The aim here is a mean nearest-neighbour distance of 2.3382 Å for Li4Cd2GeSnS8 (Pm), accurate to 0.0020 Å, and the setting to vary is the pressure. All runs use PBEsol in the unnamed plane-wave code. It is worth stating the constraint explicitly: the only settings available for runs are 0, 0.5, 1 and 2 GPa.

The first calculation is done at 0 GPa. It gives 2.3544 Å. The value so far is too high. Since pressure usually brings the atoms closer together, the next setting should lie on the side this indicates, and so we take 0.5 GPa, which gives 2.3471 Å.

From a linear estimate based on the last two runs, the target should lie near 1.11 GPa. The run at 1 GPa, as close as the settings allow, gives 2.3388 Å. This is within the tolerance, and the search is complete after three runs.